PBE calculations in SIESTA are run one candidate at a time to find which of 12 films that contain nitrogen has a surface energy of 2.86 J/m², within 0.10 J/m². From earlier calculations, the mean nearest-neighbour distance is known for every candidate:

```
candidate     crystal structure    film  mean nearest-neighbour distance (Å)
ZrN(10-10)            NiAs type   8.2 Å                                 2.25
Sr2N(11-20)                R-3m   3.9 Å                                 2.37
TaVN2(100)                 Imm2   5.7 Å                                 2.04
WMoN(110)                I4_1md   4.5 Å                                 1.99
TaN(11-20)              WC type   5.8 Å                                 2.12
WN(11-20)               WC type  11.5 Å                                 2.16
Ga2PN(11-20)                R3m   5.3 Å                                 2.05
AlN(11-20)             wurtzite   9.3 Å                                 1.86
Ca2N(11-20)                R-3m   7.1 Å                                 2.24
HfN(001)              rock salt   4.5 Å                                 2.26
ScN(001)              rock salt   9.0 Å                                 2.20
TiN(001)              rock salt  14.9 Å                                 2.09
```

Earlier results for films that contain nitrogen show that those with a larger mean nearest-neighbour distance mostly have a lower surface energy, and this guides the choice. ZrN(10-10) is the first candidate. Its surface energy is 2.19 J/m². Too low. Next comes WN(11-20), whose mean nearest-neighbour distance is smaller at 2.16 Å, and it gives 1.86 J/m². The result for WN(11-20) moved away from the target, against the rule of thumb, so mean nearest-neighbour distance is not all that counts. The search goes on. WMoN(110) follows, as its mean nearest-neighbour distance of 1.99 Å is smaller and the last result was too low. The result is 2.86 J/m². With the target of 2.86 J/m² met within the tolerance, this crystal is the one that was looked for.